Which of 15 crystals that contain tellurium has a maximum zone-centre phonon frequency without LO shift of 448.34 cm⁻¹ within 7.00 cm⁻¹? To answer this, candidates were calculated one after another using vdW-DF-C09 as implemented in SIESTA.

The mean nearest-neighbour distance of each candidate, as known from earlier calculations, is listed in the table below.

```
candidate	mean nearest-neighbour distance (Å)
CaTe (NiAs type)	3.16
MgCdTe2 (P3m1)	2.81
In2TeSe (R3m)	2.76
WTe2 (P6_3/mmc)	2.75
In3AgSb2Te2 (P-4m2)	2.81
BiSbTe3 (R3m)	3.09
Ge3Te2Se (P3m1)	2.82
Mg3TeSe2 (I-4m2)	2.64
Li2Te (antifluorite)	2.82
Li2SnTe3 (Imm2)	2.72
Al2TeSe (R3m)	2.57
NbTe2 (CdI2 type)	2.81
MnTe (NiAs type)	2.80
SiTe2 (CdI2 type)	2.75
Sb2Te2Se (R-3m)	3.02
```

For crystals that contain tellurium, earlier calculations indicate that the maximum zone-centre phonon frequency without LO shift is mostly lower where the mean nearest-neighbour distance is larger. This relation informed the order in which candidates were examined. The calculation for BiSbTe3, the first candidate, gives 155.03 cm⁻¹. Since the result is too low, a candidate with a smaller mean nearest-neighbour distance was selected, namely Al2TeSe (2.57 Å), which gives 446.80 cm⁻¹. The calculation for Al2TeSe yields 446.80 cm⁻¹, satisfying the target. This concluded the search after two runs.